### Matching a prescribed ionisation energy within a set of films with (010) faces that contain silicon

Aim: a crystal among 9 films with (010) faces that contain silicon with an ionisation energy of 3.60 eV, within 0.10 eV. Method: PBE in GPAW 26.7.0, one candidate at a time.

Earlier calculations give the following mean nearest-neighbour distance for the candidates.

\begin{tabular}{lrrr}
\hline
candidate & crystal structure & film & mean nearest-neighbour distance (Å) \\
\hline
Si3Ge3SnC(010) & Cm & 3.8 Å & 2.141 \\
Si2N2O(010) & Cmc2\_1 & 8.3 Å & 1.663 \\
MgSiP2(010) & Pna2\_1 & 8.1 Å & 2.286 \\
HfSiO4(010) & Cmmm & 16.4 Å & 1.870 \\
ScNbSi2(010) & Pmn2\_1 & 13.9 Å & 2.517 \\
BaAl2Si2(010) & Pnma & 4.3 Å & 2.598 \\
Si2Ge2SnC(010) & Cm & 3.7 Å & 2.070 \\
Li4SiGeS6(010) & Cm & 11.8 Å & 2.245 \\
Si3GeC4(010) & Cm & 7.1 Å & 1.743 \\
\hline
\end{tabular}

Earlier results for films with (010) faces that contain silicon show that those with a larger mean nearest-neighbour distance mostly have a lower ionisation energy. I use this to guide the choice of the next candidate.

1. For the first candidate, Si2Ge2SnC(010), the result is 4.80 eV.
2. The value is above the target. I move to Li4SiGeS6(010), whose mean nearest-neighbour distance is larger (2.245 Å), and obtain 5.97 eV.
3. The result for Li4SiGeS6(010) went against the expected direction, so the mean nearest-neighbour distance is not all that matters. I carry on with the search. Since the result exceeds the target, I choose BaAl2Si2(010), with a larger mean nearest-neighbour distance of 2.598 Å. It yields 3.65 eV.

With this crystal the target is met, and I end the search after three runs.